**Mean nearest-neighbour distance as a selection criterion within crystals of space group Amm2**

We searched 9 crystals of space group Amm2 for one with a mean nearest-neighbour distance of 2.236 Å, to within 0.030 Å. Candidates were calculated one after the other with r2SCAN in VASP 6.6.1.

The following table gives the known mean atomic mass of each candidate.

```
candidate     mean atomic mass (u)
InAgAu2                        154
TaNb5C6                         60
Ti4Ta2WMoSi8                    66
Ca2GeSn                         68
RhRu7                          101
Ta3CoPd2Ge3                    115
Ge7C                            65
Ba3CdO4                         74
Nb2CN                           53
```

Among crystals of space group Amm2, a higher mean atomic mass mostly goes with a larger mean nearest-neighbour distance, according to earlier results. This guides which candidate to try next. The first candidate is RhRu7, whose mean nearest-neighbour distance comes out as 2.634 Å. Since the result is too high, we moved to a lower mean atomic mass and calculated Nb2CN (53 u), obtaining 2.231 Å. That matches the target of 2.236 Å, so this is the crystal sought, found after two runs.